Target: a minimum direct gap of 1.79 eV, within 0.10 eV. The candidates are 9 crystals of three elements. Their minimum direct gap is calculated one by one with LDA in CP2K. Each candidate already has a calculated formation energy. The values are as follows.

| candidate | formation energy (eV/atom) |
|---|---|
| Ga4As3P (Pc) | -0.35 |
| ScAlO3 (Cm) | -3.51 |
| Cs2HgF4 (I4/mmm) | -2.37 |
| Cd2SiO4 (I4/mmm) | -1.80 |
| ScInN2 (Pmn2_1) | -1.10 |
| Al4GaP5 (R3m) | -0.60 |
| CdSnO3 (C2/m) | -1.50 |
| Ge2SnTe3 (P3m1) | -0.12 |
| In2CdO4 (spinel) | -1.65 |

Among crystals of three elements, a higher formation energy mostly goes with a smaller minimum direct gap. Earlier results show this. The choice of candidate follows from it.

1. Ge2SnTe3 is calculated first. Its minimum direct gap is 0.50 eV.
2. This lies below the target. The search moves to a lower formation energy. The candidate is CdSnO3 (-1.50 eV/atom), and it gives 0.48 eV.
3. With CdSnO3, the result drifted away from the target. So the formation energy is only a rough guide. The search goes on. To raise the value, the next candidate has a lower formation energy. This is Cs2HgF4 at -2.37 eV/atom, giving 3.38 eV.
4. Drawn straight through the last two results, the line meets the target near -1.89 eV/atom in formation energy. Cd2SiO4 comes nearest of the rest, at -1.80 eV/atom. The value is 1.85 eV.

That is the crystal looked for. No further candidates are needed.